The question was at which strain along [010] under uniaxial stress the volume per atom of Li4Nb3Mn3Te2O16 (Cm) reaches 12.530 Å³, within 0.010 Å³. We answered it with PBE calculations in the unnamed code. The possible settings were -2.4, -1.2, 0, +1.2 and +2.4 %, and runs were restricted to these.

A first run was made at -2.4 % and gave 12.469 Å³.

Because stretching a crystal usually gives it more volume and the last result was too low, the next setting followed directly: -1.2 %. Its run gave 12.525 Å³. With that, the target was met and the search was closed.